Al (R-3m): adjusting share of Al replaced by Ni to reach a chosen volume per atom

We look for the share of Al replaced by Ni that gives Al (R-3m) a volume per atom of 12.63 Å³, to within 0.20 Å³, using MACE-MPA-0 in MACE. We can run the calculations only at 0, 33.3, 50, 83.3 and 100 %.

We start at 100 % and get 10.92 Å³. Since the first run already uses an extreme setting and its value is too low, the search can only move one way. 50 % is next and gives 12.23 Å³.

We fit a straight line to the last two runs, which hits the target near 35 %. The run at 33.3 %, closest to that, gives 13.29 Å³. No setting meets the target. The neighbouring settings 33.3 % and 50 % bracket 12.63 Å³, yet both miss the tolerance. 50 % comes closest at 12.23 Å³, and linear interpolation puts the target near 44 %.